Searching crystals that contain selenium for one with the wanted band gap

I went looking among 13 crystals that contain selenium for one with a band gap of 0.83 eV (tolerance 0.08 eV), running GPAW with GLLB-SC on one candidate after another. Before these calculations I had relaxed the crystal structures with PBEsol.

The mean atomic mass is already known for every candidate, and I list it below.

```
candidate     structure  mean atomic mass (u)
ZnHgSeS             R3m                    94
Cd6SeS5            P3m1                    76
Cd3Te2Se           P3m1                   112
Zn2SeS           Pmc2_1                    60
Mg2Zn2Te3Se          Pm                    80
TaCu3Se3S           R3m                    80
Mg3Hg3Se2S4          Cm                    80
Zn3CdSe3S           R3m                    72
ZnPb5SeS5            P2                   112
MgZnSe2          P6_3mc                    62
Pb4SeS3              Pm                   125
Zn2Cd2Te2SeS       P3m1                    90
RuSe2              Pa-3                    86
```

For crystals that contain selenium, previous results suggest that a higher mean atomic mass tends to mean a smaller band gap, and I picked candidates accordingly. I started with TaCu3Se3S, whose band gap came out at 2.60 eV. That was too high. I tried Pb4SeS3 next, with a mean atomic mass of 125 u, which is higher, and found 0.83 eV. That makes this the crystal I was after, matching 0.83 eV closely enough.